Which of 8 crystals of space group R-3c that contain oxygen reaches an elastic constant C13 of 83.0 GPa, within 2.0 GPa? CHGNet 0.3.0 calculations in the chgnet package test one candidate at a time.

Earlier calculations already provide the volumes per atom of the candidates, shown here:

\begin{tabular}{lr}
\hline
candidate & volume per atom (Å³) \\
\hline
Sr3FeIrO6 & 14.0 \\
CdCO3 & 12.1 \\
Ca3TiCoO6 & 12.3 \\
Sr3CoIrO6 & 13.9 \\
In2O3 & 13.3 \\
Gd2O3 & 15.6 \\
Ga2O3 & 10.0 \\
Al2O3 & 8.8 \\
\hline
\end{tabular}

The choice is guided by earlier results for crystals of space group R-3c that contain oxygen: a larger volume per atom has mostly come with a lower elastic constant C13.

Starting with Ga2O3, the calculated elastic constant C13 is 124.3 GPa.

This is too high. The next candidate should have a larger volume per atom. In2O3, at 13.3 Å³, gives 82.7 GPa.

With this result the search has found its crystal, after two runs.